### Finding the share of Na replaced by Li that gives Na2S3 (Cmc2_1) a chosen mean nearest-neighbour distance

We want to find the share of Na replaced by Li at which Na2S3 (Cmc2_1) has a mean nearest-neighbour distance of 2.397 Å, to within 0.007 Å. The calculations are done with PBEsol in GPAW. The runs can only be carried out at the following settings: 0, 25, 50, 75 and 100 %.

We begin with 100 %, which yields 2.262 Å.

The first run used a setting at one end of the available range, and its result came out too low. Only settings on one side are left to try, so the next run uses 50 %. It gives 2.344 Å.

A straight line through the two latest points gives about 18 %. We run the nearest available setting, 25 %, and get 2.380 Å.

Since the last step moved toward the target but fell short, we continue in the same direction to 0 %, which yields 2.416 Å.

Result of the search: no setting found. Neighbouring settings 0 % and 25 % give values on either side of the target of 2.397 Å, and both are outside the tolerance. Closest setting: 25 %, at 2.380 Å. Linear estimate for the target: about 13 %.